The task is to find which of 10 crystals of space group Pmc2_1 has a formation energy of -0.498 eV/atom, within 0.030 eV/atom. The formation energy is calculated for one candidate at a time with LDA in GPAW. The following table lists the mean nearest-neighbour distance for each candidate, taken from earlier calculations.

```
candidate	mean nearest-neighbour distance (Å)
Cs2SnPbI6	3.224
PdIrSi2	2.394
PdPtSi2	2.407
Ga2AsP	2.373
Pt2MoSi3	2.421
AlGaAsP	2.375
NiPdSiGe	2.330
NbPt2Si3	2.438
NiPtSi2	2.301
ZrHfPb2S6	2.545
```

The choice of candidate follows a trend from earlier results for crystals of space group Pmc2_1: where the mean nearest-neighbour distance is larger, the formation energy is mostly lower. The first candidate is Pt2MoSi3, with a formation energy of -0.686 eV/atom. With the value too low, NiPdSiGe follows, with a smaller mean nearest-neighbour distance of 2.330 Å. It yields -0.509 eV/atom. The search ends with NiPdSiGe, whose result of -0.509 eV/atom meets the target.